Calculations with PBE in VASP are used to find at which strain along [100] under uniaxial stress the uniaxial stress of Ti3Al3Ru2 (Pmm2) equals 1.553 GPa, within 0.200 GPa. Calculations are available only at -1.6, -0.8, +0.8 and +1.6 %.

The calculation at +0.8 %, the first in the series, gives 0.824 GPa. The value found up to this point is too low. More stretching needs more tensile stress, so the search moves to +1.6 %, where the result is 1.547 GPa. The target is reached within the tolerance, and the search finishes here.